At what thickness of a hydrogen-capped film with (10-10) faces does SiC (wurtzite) reach an ionisation energy of 4.976 eV, to within 0.007 eV? Calculations with PBE in SIESTA answer this. The runs are restricted to 5.4, 8, 10.7 and 13.4 Å. No other settings can be used.

We start at 13.4 Å, which gives 4.918 eV. With the first run at the end of the available range and its result too low, the search can only move one way. Next is 10.7 Å, which gives 4.936 eV. The direction was right but the step too short. A run further on, at 5.4 Å, gives 5.060 eV. With the target bracketed by the runs at 5.4 Å and 10.7 Å, a run at 8 Å in between follows. It gives 4.972 eV. This meets the target of 4.976 eV within the tolerance, so no further runs are needed.

All of the runs above are collected in the following table, in the order in which they were made.

```json
[
  {"thickness (Å)": 13.4, "ionisation energy (eV)": 4.918},
  {"thickness (Å)": 10.7, "ionisation energy (eV)": 4.936},
  {"thickness (Å)": 5.4, "ionisation energy (eV)": 5.060},
  {"thickness (Å)": 8, "ionisation energy (eV)": 4.972}
]
```